Hf2TiSiO8 (I-4m2): effective hole mass as controlled by shear strain between [110] and [001]

Target: an effective hole mass of 4.185 mₑ ± 0.020 mₑ for Hf2TiSiO8 (I-4m2). The setting varied is shear strain between [110] and [001], and each run is a PBE calculation in CP2K 2026.2. Before these calculations, all geometries had been optimised using PBEsol. The available settings are limited to 0, +1.2, +2.4 and +3.6 %.

The first run, at 0 %, gives 4.314 mₑ.
The first run used a setting at one end of the available range, and its value was too high. Only settings on one side therefore remain, and the next is +1.2 %, which gives 4.294 mₑ.
The last step went in the right direction but not far enough, so the next run is at +2.4 %, further on. It gives 4.235 mₑ.
From a linear estimate the target should lie at roughly +3.4 %. The run is made at +3.6 %, the closest available setting, and returns 4.146 mₑ.
Neither +2.4 % nor +3.6 % gives a result within the tolerance, although 4.185 mₑ lies between them. Of the two, +3.6 % is nearer, with 4.146 mₑ. A linear estimate between the two results puts the target at about +3.1 %.